The biaxial strain in the (001) plane at which GeSnO2 (P4/nmm) attains a given minimum direct gap

At what biaxial strain in the (001) plane does the minimum direct gap of GeSnO2 (P4/nmm) come to 1.83 eV, within 0.01 eV? This is settled by calculations with rev-vdW-DF2 in VASP. No settings other than -3, -1.5, 0, +1.5 and +3 % were accessible to the calculations.

The initial run at 0 % yields 1.97 eV.

The value is too high, but one run cannot show the direction. A second run at +1.5 % gives 1.90 eV.

A straight line through the last two runs reaches the target at about +3.0 %. The nearest available setting, +3 %, gives 1.83 eV.

With this value inside the tolerance, no further runs are needed.